The aim was to find the thickness of a film with (110) faces at which the band gap of AlAs (zinc blende) reached 2.35 eV, within 0.05 eV. Calculations with r2SCAN in GPAW were used. Runs were possible only at 4, 8, 12.1 and 16.1 Å.

The search started at 8 Å, which gave 1.53 eV. Too low, but one point did not fix the direction. A second run at 12.1 Å gave 1.39 eV.

The direction was wrong, so the search turned to 4 Å, which gave 2.34 eV. This was close enough to 2.35 eV to end the search. In total it took three runs.